This search looks among 11 crystals of space group P-3m1 for one whose linear thermal expansion coefficient at 300 K is 25 ×10⁻⁶/K within 1 ×10⁻⁶/K, calculating candidates one by one with PET-OMAD-S in UPET 0.3.1. For each candidate, the Debye temperature has already been calculated, and these values are collected in the following table.

| candidate | elastic Debye temperature (K) |
|---|---|
| ScIn2N3 | 537 |
| SrZn2P2 | 377 |
| CaZn2P2 | 407 |
| Pb3TeSe2 | 181 |
| Sc2AlNi3 | 384 |
| Y3AgIr2 | 239 |
| Bi2SO2 | 273 |
| LiMg2Ag3 | 229 |
| Y3Cu2Au | 248 |
| TiTaN2 | 606 |
| Hf2TaC3 | 519 |

Since earlier results for crystals of space group P-3m1 show a higher Debye temperature mostly accompanying a smaller linear thermal expansion coefficient at 300 K, the search among them relied on this tendency.

For the first candidate, Sc2AlNi3, the calculation gives 14 ×10⁻⁶/K. The result is below the target, so Pb3TeSe2, with a lower Debye temperature of 181 K, is calculated next and gives 24 ×10⁻⁶/K. The search thus ends with this crystal as the one that was sought.